## Screening crystals of space group C2 for a target band gap

Which of 11 crystals of space group C2 has a band gap of 0.6 eV, within 0.1 eV? The band gap is calculated with PBEsol in the unnamed code, one candidate at a time. The table lists the mean nearest-neighbour distance of every candidate, taken from earlier calculations.

| candidate | mean nearest-neighbour distance (Å) |
|---|---|
| GaPSe2S2 | 2.15 |
| Al2Ag2SeS3 | 2.34 |
| Al2Cu2SeS3 | 2.28 |
| ZnSi2SnO7 | 1.70 |
| Mg2Cd2HgTe3Se2 | 2.66 |
| Al2Ga2GeSb2Te | 2.53 |
| Mg2Cd2HgTe5 | 2.79 |
| Al2Au2SeS3 | 2.31 |
| Al2Cu2Te3S | 2.39 |
| HfTiGa2As2 | 2.67 |
| HfNiSi2Ge2 | 2.58 |

Earlier results show a pattern for crystals of space group C2. Those with a larger mean nearest-neighbour distance mostly have a smaller band gap, which guides the next pick. The search starts with HfTiGa2As2, which gives 0.0 eV. Too low, so next is Al2Cu2Te3S, with its smaller mean nearest-neighbour distance (2.39 Å). It comes out at 1.0 eV. On a straight line through the last two points, the target lies near a mean nearest-neighbour distance of 2.50 Å. Al2Ga2GeSb2Te (2.53 Å) is nearest and yields 0.6 eV. With this result the search is complete: this crystal meets 0.6 eV.